This entry follows a search through 10 crystals that contain gallium for a maximum zone-centre phonon frequency without LO shift of 239 cm⁻¹, within 20 cm⁻¹. Each candidate is calculated in turn with revPBE+D3(BJ), using CP2K.

Here is the volume per atom for each candidate, taken from earlier calculations.

| candidate | structure | volume per atom (Å³) |
|---|---|---|
| GaB3P4 | P-43m | 13.141 |
| Ga2S3 | R-3c | 17.816 |
| GaIn2Cu3Se6 | P-4m2 | 23.337 |
| AlGaIn2O6 | P-6m2 | 11.490 |
| AlGaIn2Se6 | P-6m2 | 24.195 |
| GaInSe2 | P-6m2 | 26.455 |
| Al2GaInO6 | R3 | 9.906 |
| GaN | wurtzite | 11.565 |
| LuAl2GaO6 | R3 | 10.009 |
| GaCuSe2 | I-42d | 21.529 |

Since earlier results for crystals that contain gallium show a larger volume per atom mostly going with a lower maximum zone-centre phonon frequency without LO shift, the search follows that pattern when choosing candidates.

A first calculation for Al2GaInO6 gives a maximum zone-centre phonon frequency without LO shift of 697 cm⁻¹. Too high. We move to a larger volume per atom and try GaIn2Cu3Se6 (23.337 Å³), which gives 241 cm⁻¹. That fits, so the search stops with this crystal.